Lattice parameter a of BaO2 (I4/mmm) as a function of share of Ba replaced by Sr

We search for the share of Ba replaced by Sr that brings the lattice parameter a of BaO2 (I4/mmm) to 3.7705 Å within 0.0100 Å, using r2SCAN in the unnamed code. The available runs cover 0, 25, 50, 75 and 100 % and no settings in between.

The first run, at 25 %, gives 3.7486 Å.

Too low. Since one point does not fix the direction, a second run at 75 % follows and yields 3.6138 Å.

The change goes the wrong way. The next run, at 0 % on the other side, gives 3.8103 Å.

The available settings do not include one that hits the target. Settings 0 % and 25 % are adjacent and their results enclose 3.7705 Å, but both miss the tolerance. Setting 25 % gives the closer value, 3.7486 Å. A straight line through the two results crosses the target at about 16 %.